For Ta2C (CdI2 type), the question is which pressure brings the Poisson's ratio to 0.304, within 0.001. Runs with PET-OMAD-S in UPET settle it. Only a discrete set of settings can be examined here, namely 0, 3, 6 and 9 GPa.

A first calculation at 0 GPa yields 0.296.

A value that is too low at the very edge of the range leaves only one side to search. Of the settings on that side, 3 GPa comes next. It gives 0.299.

Drawing a straight line through the last two results, we expect the target at about 8.0 GPa. The closest setting we can use is 9 GPa. It gives 0.305.

With this result inside the tolerance, the search is complete. It took three runs.